Runs with PBE in VASP are used to find the strain along [111] under uniaxial stress at which TbN (rock salt) reaches a volume per atom of 14.852 Å³. A deviation of up to 0.010 Å³ is accepted. Calculations are available only at -1.6, -0.8, 0, +0.8 and +1.6 %.

Run 1 is at 0 % and gives 14.780 Å³.

A result that is too low calls for a change of setting. The change is chosen because stretching a crystal usually gives it more volume. +1.6 % is taken next. It yields 14.928 Å³.

A straight line through the last two runs reaches the target at about +0.78 %. The nearest available setting is +0.8 %. It gives 14.853 Å³.

The target of 14.852 Å³ is reached within the tolerance. The search ends after three runs.